Finding a crystal with a given electron affinity among single layers

The question here is which of 13 single layers has an electron affinity of 2.5 eV, to within 0.1 eV. We calculate the electron affinity for one candidate at a time with revPBE+D3(BJ) in CP2K 2026.2.

Earlier calculations give the following band gaps for the candidates.

```
candidate	band gap (eV)
SnS2	1.555
InTe	1.337
CdI2	2.485
BP	0.922
Bi4Te3Se3	1.034
CuI	2.196
Bi2S3	1.196
InSe	1.838
PbO	2.565
CdCl2	4.084
AlN	3.145
BSb	0.363
Bi4Te3S3	1.073
```

The choice is guided by earlier results for single layers, in which candidates with a larger band gap mostly have a smaller electron affinity. Starting with Bi4Te3Se3, the result is 4.5 eV. Too high, then, so we look for a larger band gap and pick AlN (3.145 eV). The result is 2.1 eV. The last two results, taken on a straight line, reach the target at a band gap of approximately 2.793 eV. The candidate closest to this value is PbO (2.565 eV), for which the result is 2.0 eV. The result for PbO has moved away from the target, against the rule of thumb, so the band gap is clearly not all that counts. The search continues. Since the value is too low, a crystal with a smaller band gap comes next. That is CuI, at 2.196 eV, and it yields 2.4 eV. This is the crystal in question, found after four runs.